Among 11 crystals with the zinc-blende structure, we look for one with a maximum zone-centre phonon frequency without LO shift of 236 cm⁻¹, to within 20 cm⁻¹. Candidates are calculated one after another with PET-MAD-S 1.6 in UPET. The mean atomic mass is already known for each candidate and is listed below.

\begin{tabular}{lr}
\hline
candidate & mean atomic mass (u) \\
\hline
GeSn & 95.7 \\
TiC & 29.9 \\
GaBi & 139.4 \\
CuS & 47.8 \\
BeTe & 68.3 \\
CuBr & 71.7 \\
GaAs & 72.3 \\
AlAs & 51.0 \\
BAs & 42.9 \\
InAs & 94.9 \\
AgSe & 93.4 \\
\hline
\end{tabular}

The choice is guided by earlier results for crystals with the zinc-blende structure: in these, a higher mean atomic mass mostly comes with a lower maximum zone-centre phonon frequency without LO shift.

The first candidate is BeTe. Its maximum zone-centre phonon frequency without LO shift comes out at 438 cm⁻¹. The value is above the target. The next candidate, GeSn, has a higher mean atomic mass of 95.7 u and yields 227 cm⁻¹. This is the crystal that was looked for. The search took two runs.